The question addressed is which biaxial strain in the (001) plane brings the mean nearest-neighbour distance of Na2ScBiSb (P4/nmm) to 3.065 Å, within 0.004 Å. Answers are obtained from PBEsol calculations carried out in VASP 6.6.1. Within this study, a crystal can be evaluated at 0, +0.8, +1.6 and +2.4 % only.

A first calculation is made at +2.4 % and returns 3.095 Å. The result up to this point is too high. Given that stretching a crystal usually moves its atoms apart, the setting +1.6 % is examined next. It gives 3.077 Å. A straight line through the last two results reaches the target at about +1.07 %. The nearest available setting, +0.8 %, gives 3.058 Å. The adjacent settings +0.8 % and +1.6 % enclose the target of 3.065 Å between their results, and no further setting lies between them. Neither result is within the tolerance. The closest result is that of +0.8 %, 3.058 Å, and a straight line between the two reaches the target near +1.09 %.